### Finding the biaxial strain in the (100) plane that gives WMo3Se2S6 (Cm) a chosen mean nearest-neighbour distance

In this search, the setting that changes is the biaxial strain in the (100) plane, and the goal is a mean nearest-neighbour distance of 2.429 Å for WMo3Se2S6 (Cm), within 0.002 Å. All runs use r2SCAN+D3(BJ) in VASP. Only the following settings can be computed: 0, +1.5, +3 and +4.5 %.

At 0 %, the starting point, the result is 2.420 Å. It is known that stretching a crystal usually moves its atoms apart. Because the result obtained so far is too low, the next run uses +3 %, and it yields 2.442 Å. The last two points, joined by a straight line, suggest about +1.2 %. So the next run is at +1.5 %, the nearest setting, with a result of 2.430 Å. That result lies within the tolerance, and the search ends here, after three runs.